I want to find the biaxial strain in the (0001) plane at which MgZnO2 (P3m1) has a maximum zone-centre phonon frequency without LO shift of 535 cm⁻¹, within 1 cm⁻¹. For this, I run PBEsol calculations in VASP 6.6.1. My calculations are restricted to the settings 0, +0.5, +1 and +1.5 %, so I cannot evaluate any value in between.

I begin with a run at +1.5 % and obtain 522 cm⁻¹. The first run, at the extreme end of the available settings, gave a result that was too low, so only the settings on one side of it remain. I continue with +1 %, which gives 526 cm⁻¹. Drawing a straight line through the last two runs puts the target at roughly −0.12 %. I take 0 %, the nearest available, and get 536 cm⁻¹. The result lies within the tolerance. I end the search after three runs.